The aim was to find, among 12 crystals of three elements, a crystal whose transverse speed of sound equals 3.25 km/s to within 0.09 km/s. Each candidate was calculated in turn using PBE in the unnamed code. The table below gives the mean nearest-neighbour distance of every candidate as known from previous calculations.

```
candidate,structure,mean nearest-neighbour distance (Å)
TiZnO3,Pna2_1,1.895
InAlSb2,R3m,2.737
Sc4S3O3,R32,2.266
Si4GeSn3,P-43m,2.530
GeSnC6,P-42m,1.773
HfNbC2,P4/mmm,2.277
ZnGaCu2,P4/mmm,2.617
LuHS,P4/nmm,2.437
ZrMnF6,Fm-3m,2.039
RuBiO3,R3c,2.128
GeC2O6,C2,1.428
Zr4SeS7,R3m,2.585
```

For crystals of three elements, previous calculations indicate that those with a larger mean nearest-neighbour distance mostly have a lower transverse speed of sound, and the next candidate was chosen on this basis.

For the first candidate, GeC2O6, the calculation gave 4.43 km/s.

The result lies above the target. The next candidate, TiZnO3, has a larger mean nearest-neighbour distance (1.895 Å) and gave 3.30 km/s.

This crystal thus satisfies the target of 3.25 km/s and concludes the search.